## Determination of the strain along [11-20] under uniaxial stress at which TiN (P6_3/mmc) attains a specified transverse strain

Which strain along [11-20] under uniaxial stress gives TiN (P6_3/mmc) a transverse strain of 0.416 %, to a tolerance of 0.040 %? Runs with PBEsol in VASP settle the question. The settings open to calculation are restricted to -2, -1, +1 and +2 %.

The search begins at -1 %, which gives 0.195 %.

The value so far is too low. Since a crystal that is stretched in one direction usually shrinks across it, the next setting is -2 %, which gives 0.397 %.

This falls within the tolerance of the target, so the search ends.